A search over crystals of space group Cm for a given band gap

Among 11 crystals of space group Cm, I looked for one with a band gap of 1.362 eV to within 0.100 eV. The calculations were done with r2SCAN in GPAW, one candidate at a time. From earlier calculations, the formation energy of each candidate is already known. Here they are:

| candidate | formation energy (eV/atom) |
|---|---|
| Al2Ga5InAs8 | -0.485 |
| MgZnSi2GeO8 | -2.394 |
| AlGa2Sb3 | -0.254 |
| Cd3SeS2 | -0.795 |
| Al4Co2Ni | -0.429 |
| Si3GeC2 | 0.185 |
| Ga4As3P | -0.466 |
| Si5GeSnPb | 0.195 |
| Mg3Sc2Al3InO12 | -3.117 |
| AlBN2 | -1.119 |
| ZnCdHg3Te4Se | -0.379 |

For crystals of space group Cm, earlier results suggest that the formation energy and the band gap mostly move in opposite directions: a higher formation energy tends to mean a smaller band gap. I chose the candidates with this in mind.

I started with Al2Ga5InAs8, which gave 1.132 eV. Since the result is below the target, I moved to a lower formation energy and took Cd3SeS2 (-0.795 eV/atom), which gave 1.323 eV. Since that is close enough to 1.362 eV, this crystal is the one the search was meant to find, and the search ends after two runs.